Matching a required band gap within crystals of space group P3m1 that contain sulfur

The search covers 11 crystals of space group P3m1 that contain sulfur. Band gap is calculated successively with PBEsol+D3(BJ) in GPAW until a value within 0.020 eV of 0.181 eV is found. Input structures: relaxed with r2SCAN. The following table lists the known mean atomic mass of each candidate.

| candidate | mean atomic mass (u) |
|---|---|
| Hg6Te2Se3S | 143.98 |
| MgHg2Te2S | 118.79 |
| Cd2Hg2SeS3 | 100.14 |
| Cd6Te2Se3S | 99.89 |
| Zn6Te2Se3S | 76.37 |
| Cd5PbSe3S3 | 91.86 |
| MgHg2S3 | 86.94 |
| ZnCd5Se3S3 | 80.04 |
| Cd6SeS5 | 76.14 |
| MgCdTeS | 74.09 |
| CdHgTeS | 118.16 |

For crystals of space group P3m1 that contain sulfur, earlier results indicate that the band gap is mostly smaller where the mean atomic mass is higher. Candidates are selected accordingly. First calculated: Cd2Hg2SeS3, with a band gap of 0.000 eV. Below target. A candidate with a lower mean atomic mass is taken: MgHg2S3, mean atomic mass = 86.94 u, giving 0.179 eV. Search complete: this crystal meets 0.181 eV.